Looking for a crystal with a chosen band gap among crystals that contain magnesium

Among 9 crystals that contain magnesium, I searched for the one whose band gap is 1.7 eV, with a tolerance of 0.2 eV. I calculated the band gap for each candidate in turn using MS2 in VASP 6.6.1. The crystal structures used here had already been relaxed with PBEsol.

Before calculating anything, I listed the known mean atomic mass of every candidate.

| candidate | structure | mean atomic mass (u) |
|---|---|---|
| Mg2ZrTiO6 | R3 | 28.37 |
| MgGeP2 | Pna2_1 | 39.72 |
| MgGeN2 | Pna2_1 | 31.24 |
| MgVSbO6 | Cm | 32.56 |
| MgHgTeSe | P3m1 | 107.87 |
| MgMn4O8 | R-3m | 28.62 |
| MgSc4ZnO8 | F-43m | 28.39 |
| MgGeAs2 | Pna2_1 | 61.69 |
| MgZn2O3 | Imm2 | 33.84 |

For crystals that contain magnesium, earlier results suggest that the band gap is mostly smaller when the mean atomic mass is higher. I used this rule to pick candidates.

For MgHgTeSe, the first candidate, I got a band gap of 0.2 eV.

Since the result was below the target, I moved to a lower mean atomic mass and tried MgGeP2 (39.72 u), which gave 1.8 eV.

That meets the target of 1.7 eV within the tolerance, so this is the crystal I wanted, found after two runs.